Search among crystals of space group P3m1 that contain sulfur for a crystal with a given formation energy

Calculations with PBEsol in VASP were run on one candidate at a time to find which of 11 crystals of space group P3m1 that contain sulfur had a formation energy of −0.29 eV/atom, within 0.07 eV/atom.

Earlier calculations had already given mean nearest-neighbour distance for every candidate. These values are listed below.

| candidate | mean nearest-neighbour distance (Å) |
|---|---|
| Zn3Cd3Se2S4 | 2.419 |
| Cd3Hg3Se5S | 2.621 |
| MgHg5Se3S3 | 2.562 |
| Zn2Pb2Te2SeS | 2.572 |
| HgPb2Te2S | 2.829 |
| Zr4Hf2CS5 | 2.493 |
| MgZn3S4 | 2.334 |
| HfTiSO | 2.317 |
| CdPbSeS | 2.631 |
| Zn4Pb4Te5S3 | 2.659 |
| NaYSO | 2.265 |

The choice was guided by earlier results for crystals of space group P3m1 that contain sulfur: in most of them, a larger mean nearest-neighbour distance came with a higher formation energy. The first calculation, for HfTiSO, gave −1.95 eV/atom. The result was below the target, so the next candidate had a larger mean nearest-neighbour distance. This was Zn4Pb4Te5S3 (2.659 Å), which gave −0.30 eV/atom. This crystal was accepted as the one sought, which ended the search.